At what pressure does ScInO3 (P6_3/mmc) reach a lattice parameter a of 3.4644 Å, to within 0.0010 Å? To find out, we run PBEsol calculations in GPAW 26.7.0 at several settings. You can choose from 0, 1.5, 3, 4.5 and 6 GPa. Other settings cannot be run.

Running at 1.5 GPa first, we obtain 3.4712 Å. The current result is too high. It is known that pressure usually shortens the lattice parameters, so the search continues with 3 GPa. This gives 3.4638 Å.

Since the value is within the tolerance, the workflow stops at this point. Interpolated between runs, the setting for exactly 3.4644 Å comes to about 2.88 GPa.